## Target mean nearest-neighbour distance within crystals of space group P3m1

Target: a mean nearest-neighbour distance of 2.4243 Å, within 0.0300 Å, among 9 crystals of space group P3m1. Calculations run one candidate at a time, with SevenNet-l3i5 in SevenNet. The table gives the mean atomic mass of each candidate, known in advance.

| candidate | mean atomic mass (u) |
|---|---|
| Ga3AlAs4 | 66.98 |
| Ti3Al2Mo3C4 | 44.45 |
| Mg3BeO4 | 18.24 |
| FeCoPt | 103.29 |
| Al3Ni2Cu3Pd4 | 67.89 |
| GeSiC2 | 31.18 |
| ZnCd2HgTe4 | 125.15 |
| MgBe3O4 | 14.42 |
| LaLuO3 | 72.38 |

In crystals of space group P3m1, mean atomic mass is a useful guide, since earlier results mostly pair a higher mean atomic mass with a larger mean nearest-neighbour distance.

1. A first calculation for LaLuO3 gives 2.2856 Å.
2. Since the value is too low, FeCoPt is tried next for its higher mean atomic mass of 103.29 u. It gives 2.4062 Å.

The search ends here, with this crystal as the answer.